We search 8 crystals that contain selenium for one with a density of states near the Fermi level of 0.117 states/eV per atom, within 0.009 states/eV per atom. Each candidate is calculated separately with OFR2 in VASP 6.6.1. The structures were relaxed beforehand with r2SCAN. For all candidates, the mean atomic mass is known in advance:

```
candidate     structure  mean atomic mass (u)
HgPb2Te2Se       I4/mmm                 158.2
Ba2Fe2Se2OF2     I4/mmm                  66.5
CdPb2Te2Se       I4/mmm                 143.5
InAgSe2            R-3m                  95.2
CuGeAsSe            R3m                  72.5
CuGeBiSe            R3m                 106.0
Ba2Fe2H2Se2O     I4/mmm                  62.5
CuGeSbSe            R3m                  84.2
```

Among crystals that contain selenium, mean atomic mass and density of states near the Fermi level mostly move in opposite directions: a higher mean atomic mass tends to mean a lower density of states near the Fermi level. This guides our choice.

1. The search begins with CdPb2Te2Se. The result is 0.072 states/eV per atom.
2. This is too low, so we pick a crystal with a lower mean atomic mass: CuGeBiSe, at 106.0 u. It gives 0.123 states/eV per atom.

This crystal fits, and the search is done after two runs.